The density of crystals of space group Imm2 that contain nitrogen: a screening

Among 9 crystals of space group Imm2 that contain nitrogen, we look for one that reaches a density of 11.44 g/cm³, within 0.20 g/cm³, calculating each candidate with LDA in SIESTA 5.4.2.

The known mean atomic mass of all candidates appears in the following table.

| candidate | mean atomic mass (u) |
|---|---|
| GaIn2As2N | 77.20 |
| Sc2AlGaInN5 | 37.15 |
| TiTaNbN3 | 60.62 |
| Al3Ga2AsN4 | 35.13 |
| ZrTaNbN3 | 67.85 |
| TaNbCN | 74.97 |
| In3As2N | 84.72 |
| TiVMoN3 | 39.46 |
| Ga5As3N2 | 60.14 |

Earlier results for crystals of space group Imm2 that contain nitrogen guide the search. In these crystals, the density is mostly higher when the mean atomic mass is higher.

1. We begin with ZrTaNbN3 and obtain 10.45 g/cm³.
2. This is too low, so the next candidate has a higher mean atomic mass: TaNbCN, with 74.97 u. It gives 11.54 g/cm³.

With this result, the search has found the crystal it needs.